## Finding a crystal with the wanted density among crystals that contain tellurium

The question is which of 12 crystals that contain tellurium has a density of 6.36 g/cm³, within 0.20 g/cm³. I calculated candidates one at a time using r2SCAN in VASP.

I had the mean atomic mass for every candidate beforehand. Here it is:

| candidate | mean atomic mass (u) |
|---|---|
| ZrTeH2O6 (R-3) | 32 |
| Cd2HgTe3 (Pm) | 135 |
| Cu2HgGeTe4 (Aem2) | 114 |
| Hg2TeSe (I-42d) | 152 |
| LuTe (rock salt) | 151 |
| CaPdTe (I4_1md) | 91 |
| Zn4TeSeS2 (Pm) | 67 |
| AuBiTeSe (R3m) | 153 |
| ZnSn2Pb2Te5 (P4mm) | 136 |
| Cd2Hg6Te6SeS (Pm) | 144 |
| Li2ZrTeO6 (R3) | 33 |
| CdAg2SnTe2Se2 (Aem2) | 108 |

For crystals that contain tellurium, earlier results point to a pattern: a higher mean atomic mass usually comes with a higher density. That is what I went by here.

1. I began with AuBiTeSe and got 9.62 g/cm³.
2. That is too high, so next is a crystal with a lower mean atomic mass: Zn4TeSeS2, with 67 u. It gives 4.92 g/cm³.
3. By a straight line through the two latest results, the target lies near a mean atomic mass of 93 u. So next is CaPdTe, at 91 u: 6.02 g/cm³.
4. The linear estimate from the last two points gives a mean atomic mass of about 98 u. Of the remaining crystals, CdAg2SnTe2Se2 comes closest at 108 u, with 5.75 g/cm³.
5. For CdAg2SnTe2Se2 the value went the wrong way despite its mean atomic mass. The rule of thumb does not hold every time, and I carried on. To bring the value up I chose Cd2HgTe3, with a higher mean atomic mass (135 u). It gives 6.33 g/cm³.

That matches the target of 6.36 g/cm³ within the tolerance, so this crystal is the one, found after five runs.